Matching a set minimum direct gap for YSc2In2N5 (R3m) by varying the strain along [11-20] under uniaxial stress

The aim is to find the strain along [11-20] under uniaxial stress at which the minimum direct gap of YSc2In2N5 (R3m) reaches 1.664 eV, to within 0.002 eV. This is determined from calculations with PBEsol in VASP. Runs can be carried out at -0.75, 0, +0.75 and +1.5 %, and nowhere in between.

The initial calculation, at 0 %, returns 1.657 eV.
This is too low, and a single run does not show which way to move, so a second run is made at +1.5 %. It gives 1.668 eV.
A linear estimate from the last two runs puts the target at roughly +0.95 %. The closest setting available is +0.75 %, and it gives 1.663 eV.
That is close enough to the target of 1.664 eV, and the search stops after three runs.

For reference, the runs are summarised here in the sequence in which they were made.

```json
[
  {"strain (%)": 0, "minimum direct gap (eV)": 1.657},
  {"strain (%)": 1.5, "minimum direct gap (eV)": 1.668},
  {"strain (%)": 0.75, "minimum direct gap (eV)": 1.663}
]
```